## Adjustment of biaxial strain in the (010) plane to set the band gap of Al3GaO6 (Cm)

The aim was to find the biaxial strain in the (010) plane at which the band gap of Al3GaO6 (Cm) reached 6.11 eV, within 0.03 eV. This was answered with HSE06@PBE calculations in GPAW. The crystal structures had been relaxed with PBEsol beforehand. Only the settings -4.5, -3, -1.5 and 0 % were available for the runs.

A first run at 0 % gave 5.72 eV. With the first run already at the end of the available settings and its result too low, only one side was left to search. The run at −1.5 % followed and gave 5.93 eV.

The last two runs, joined by a straight line, met the target near −2.8 %. The next run used −3 %, as near as was available, and gave 6.10 eV. The result fell within the tolerance, and no further runs were needed.

All runs described above are listed below in the order in which they were made.

| strain (%) | band gap (eV) |
|---|---|
| 0 | 5.72 |
| −1.5 | 5.93 |
| −3 | 6.10 |